Target volume per atom of NiCuPtMo9 (P4mm): scan over biaxial strain in the (001) plane

The aim was to find the biaxial strain in the (001) plane at which the volume per atom of NiCuPtMo9 (P4mm) reached 14.946 Å³, within 0.008 Å³. This was answered with MACE-MPA-0 calculations in MACE 0.3.16. Runs were possible only at the following settings: 0, +0.8, +1.6 and +2.4 %.

A first run at 0 % gave 14.922 Å³.

The next setting, +1.6 %, was chosen on the side indicated by the fact that stretching a crystal usually gives it more volume, as the value so far was too low. It gave 14.999 Å³.

A straight line through the last two runs reached the target at about +0.50 %. The nearest setting available, +0.8 %, gave 14.963 Å³.

Between the neighbouring settings 0 % and +0.8 % the result passed through 14.946 Å³, but no available setting came within the tolerance. The closest result, 14.963 Å³, came from +0.8 %. A linear estimate put the crossing at about +0.47 %.